This entry records a search over biaxial strain in the (10-10) plane for CSO (R3m). The target is a volume per atom of 22.6 Å³, within 0.1 Å³, and each run is an HSE06+D3 calculation in VASP. The available runs cover -1, 0, +1 and +2 % and nothing in between.

I start at 0 % and get 22.9 Å³.

At this point the value was too high, and it is known that stretching a crystal usually gives it more volume. Following that, I tried -1 %, which gave 22.6 Å³.

This lies close enough to the target of 22.6 Å³, and I stopped after two runs.